CaMgGe (half-Heusler): thickness of a film with (110) faces required for a given band gap

The thickness of a film with (110) faces is sought at which CaMgGe (half-Heusler) has a band gap of 1.05 eV (tolerance 0.01 eV). Runs are done with HSE06@PBE in GPAW. Relaxation of the structures had been done separately with PBE. The available settings are limited to 4.8, 9.6, 14.4 and 19.2 Å, and no runs are possible in between.

At 4.8 Å, the first calculation yields 0.94 eV. With 14.4 Å, the next run gives 1.12 eV. This follows from the first run, which used the outermost setting and returned a value that was too low, so only one side of the range was left to search. The target is between the runs at 4.8 Å and 14.4 Å, so 9.6 Å follows and returns 1.05 eV. That meets the target of 1.05 eV within the set tolerance, so no further runs are needed.